## Finding a wanted Young's modulus among crystals of 5 elements

The search covers 12 crystals of 5 elements for a Young's modulus of 151.4 GPa, within 7.0 GPa. Each candidate is run separately with PBE in the unnamed plane-wave code.

From earlier calculations, the candidates have the following formation energies:

| candidate | structure | formation energy (eV/atom) |
|---|---|---|
| Ba2SrZr2SnO9 | Cmmm | -2.914 |
| Al3In3Bi3AsP2 | Cm | -0.114 |
| Zn2AlGaIn2O8 | R3m | -1.808 |
| Al4In4Sb3AsP4 | R3m | -0.269 |
| Zr2HfTiSi4O16 | C2 | -2.946 |
| BaSrHfTiO6 | Pmmm | -3.198 |
| Ni2Ru2Si2GeSn | Pm | -0.335 |
| Mg2Zn3CdSe3S3 | P31m | -0.882 |
| TiSi2GeN4O2 | P1 | -1.350 |
| ScInSiGeO7 | P1 | -2.363 |
| TaNbAl2Pb4O12 | I4/mmm | -2.144 |
| Al4In4SbAs3P4 | R3m | -0.338 |

Since a higher formation energy has mostly meant a lower Young's modulus for crystals of 5 elements in earlier results, the next candidate is picked by its formation energy. First candidate: TaNbAl2Pb4O12, with a Young's modulus of 249.5 GPa. This is too high. The next candidate should have a higher formation energy. Mg2Zn3CdSe3S3, at -0.882 eV/atom, gives 56.2 GPa. The linear estimate from the last two results is a formation energy of about -1.504 eV/atom. The closest remaining candidate is TiSi2GeN4O2, at -1.350 eV/atom: 146.7 GPa. This crystal fits the target, so the search stops here.